**Matching a wanted elastic constant C11 with one of the crystals that contain aluminium**

To find which of 14 crystals that contain aluminium has an elastic constant C11 of 91 GPa, within 10 GPa, we run PBEsol calculations in the unnamed code on one candidate at a time. Each candidate's volume per atom is known from earlier calculations and is shown below.

```
candidate       structure  volume per atom (Å³)
ScAlO3                R3c                   9.7
VAlFe2            Heusler                  11.2
TiAl5WMo           P4/mmm                  15.2
TaAlPb2O6           Fm-3m                  12.0
Zn2AlCuS4           I-42m                  18.6
Al2CuRh           Heusler                  13.1
Al3S2                 R32                  24.0
AlGaCu2O4           P-3m1                  10.4
NbAlWC             P6_3mc                  13.7
AlGaSbAs             P3m1                  25.7
AlInAs2             I-42d                  25.3
Al2Co        antifluorite                  14.7
Al2GaIn2Sb5           R3m                  31.2
TiAlWC              P-3m1                  13.2
```

Earlier results for crystals that contain aluminium show that those with a larger volume per atom mostly have a lower elastic constant C11. We use this to guide the choice. The calculation for NbAlWC, the first candidate, gives 361 GPa. To come down, we choose Al2GaIn2Sb5, whose volume per atom is larger, at 31.2 Å³. Its result is 84 GPa. That matches 91 GPa closely enough, and we have found our crystal.